This search looks for the thickness of a film with (10-10) faces at which AlGaCu2O4 (P-3m1) has a minimum direct gap of 1.787 eV, within 0.020 eV. Each run uses PBEsol in VASP. Runs are available only at 5, 7.6, 10.1 and 12.6 Å.

The search starts at 10.1 Å. The result is 1.484 eV. This is too low. One run does not show which way to go, so a second run is made at 12.6 Å. It gives 1.446 eV. The last step went the wrong way. The next run is at 5 Å, on the other side. It gives 1.778 eV. The search finished after three runs. The last result is within the tolerance.

The following table gives every run from the text above. The rows follow the order of the runs.

```
thickness (Å)  minimum direct gap (eV)
10.1                             1.484
12.6                             1.446
5                                1.778
```